Matching a target mean nearest-neighbour distance within crystals of space group Fm-3m

Using SevenNet-l3i5 in SevenNet, candidates among 9 crystals of space group Fm-3m are calculated one by one until one has a mean nearest-neighbour distance within 0.010 Å of 3.650 Å.

For all candidates, the mean atomic mass is given below:

```
candidate  mean atomic mass (u)
K2TaNbO6                  44.80
Li2TaNbO6                 38.37
KNa2ScF6                  24.40
LaScAl2O6                 33.38
LaNbPb2O6                 74.22
Ba2ZrHfO6                 64.04
Na2TaNbO6                 41.58
Sr3Ga                     83.15
LaAl2FeO6                 34.47
```

For crystals of space group Fm-3m, earlier results suggest that a higher mean atomic mass mostly comes with a larger mean nearest-neighbour distance. The candidates are picked with this in mind.

1. Starting with Ba2ZrHfO6, the result is 2.280 Å.
2. Since the value is too low, the search moves to a higher mean atomic mass. The choice is Sr3Ga (83.15 u), which gives 3.650 Å.

Here the crystal meets the target of 3.650 Å, and no further candidates need checking.